Using CP2K 2026.2 with PBE, we determine the strain along [100] under uniaxial stress at which the density of Ta3WO8 (Pmmm) comes to 10.222 g/cm³, allowing a tolerance of 0.008 g/cm³. Runs are limited to -1.6, -0.8, 0, +0.8 and +1.6 %, and no intermediate settings are available.

A first calculation is made at 0 % and gives 10.168 g/cm³. Physically, stretching a crystal usually lowers its density. As the value so far is too low, the next run was made with -0.8 %, which yields 10.206 g/cm³.

Since the last step moved toward the target but fell short, the next setting is -1.6 %, further along. The result is 10.245 g/cm³. No setting meets the tolerance. The target of 10.222 g/cm³ lies between the results for the neighbouring settings -1.6 % and -0.8 %, but neither is close enough. The closer of the two is -0.8 %, with 10.206 g/cm³, and a straight line between the two results reaches the target at about -1.13 %.